# Searching crystals of two elements for a chosen band gap

The question: which of 8 crystals of two elements has a band gap of 7.10 eV, within 0.10 eV? The band gap is calculated with SCAN+rVV10 in VASP 6.6.1, for one candidate at a time. The calculations used structures already relaxed with a different method, HSE06. We start from the mean atomic mass, which is known for all candidates:

| candidate | structure | mean atomic mass (u) |
|---|---|---|
| SiTe2 | P4_12_12 | 94 |
| GeO2 | P4_12_12 | 35 |
| ZnSe | P6_3mc | 72 |
| Al2O3 | R-3c | 20 |
| ZnS | P6_3mc | 49 |
| GeTe2 | P4_12_12 | 109 |
| MgP4 | P2_1/c | 30 |
| MgAs4 | P2_1/c | 65 |

Among crystals of two elements, a higher mean atomic mass mostly goes with a smaller band gap. We use this to choose the next candidate.

1. First up is MgAs4, with a result of 0.31 eV.
2. The value falls short. We choose Al2O3 next, since its mean atomic mass, 20 u, is lower. It gives 7.12 eV.

That is the crystal we wanted. It took two runs.